**Matching a target mean nearest-neighbour distance within a set of crystals of space group R-3m**

Among 11 crystals of space group R-3m, one with a mean nearest-neighbour distance of 2.87 Å ± 0.03 Å is sought. Each candidate is calculated in turn, using PET-MAD-S 1.6 in UPET 0.3.1. For each candidate the mean atomic mass is known in advance:

| candidate | mean atomic mass (u) |
|---|---|
| AlAgTe2 | 98 |
| ZrTiO4 | 34 |
| BaSr4 | 98 |
| LiSn2As2 | 79 |
| Cs2CdPbF6 | 70 |
| Zn6AlBi | 79 |
| K4AsF | 42 |
| Mg3ZnSe4 | 57 |
| CoAgO2 | 50 |
| ZrTaB2 | 73 |
| AlCu | 45 |

The choice relies on earlier results for crystals of space group R-3m: where the mean atomic mass is higher, the mean nearest-neighbour distance is mostly larger.

The search begins with CoAgO2, which gives 1.96 Å. The value is too low. LiSn2As2, with a higher mean atomic mass of 79 u, comes next and gives 2.72 Å. That is too low. Next comes a crystal with a higher mean atomic mass: AlAgTe2, at 98 u. It gives 2.89 Å. With a target of 2.87 Å, this crystal meets the criterion, and no further crystals are needed.